# Tuning the lattice parameter c of ScTaO4 (P-4m2) by pressure

For ScTaO4 (P-4m2), the question was at which pressure its lattice parameter c would equal 5.116 Å, to within 0.003 Å. Runs with PBEsol in Quantum ESPRESSO were made to answer it. Runs could be performed only at 0, 1.5, 3 and 4.5 GPa.

At 4.5 GPa, the first run gave 5.080 Å. Because pressure usually shortens the lattice parameters, and the value obtained so far was too low, the appropriate next setting was 3 GPa. It gave 5.098 Å. Drawing a straight line through the last two results placed the target near 1.5 GPa. The closest setting available was 1.5 GPa, and it gave 5.117 Å. This met the target within the tolerance, which concluded the search.